**Searching crystals that contain iron for a given density**

The question was which of 12 crystals that contain iron has a density of 5.896 g/cm³, within 0.300 g/cm³. I calculated the density one candidate at a time with PBE in VASP. Each candidate's mean atomic mass was known in advance:

```
candidate	mean atomic mass (u)
ZnFeCo4S8 (F-43m)	43.82
FeNi2Pt (P-3m1)	92.08
BaYFeCuO5 (P4mm)	47.29
Fe5Pt (Cmmm)	79.05
FeMoGe2 (P2_1)	74.26
FeCu2SnS4 (I-42m)	53.74
Fe3Se2S (P3m1)	59.59
LuFePt (Imma)	141.97
HfFe2SnSb (I4mm)	106.13
LiFePO4 (I-4)	22.54
TaFeO4 (Cmcm)	50.13
Cr3In2Fe3 (P-6m2)	69.15
```

The guide here was a trend from earlier results for crystals that contain iron, in which a higher mean atomic mass mostly comes with a higher density. First up was FeMoGe2, with a result of 8.479 g/cm³. That is too high, so the next candidate needed a lower mean atomic mass: TaFeO4, with 50.13 u. It gave 6.134 g/cm³. Since this is within the tolerance, this crystal is the answer, found after two runs.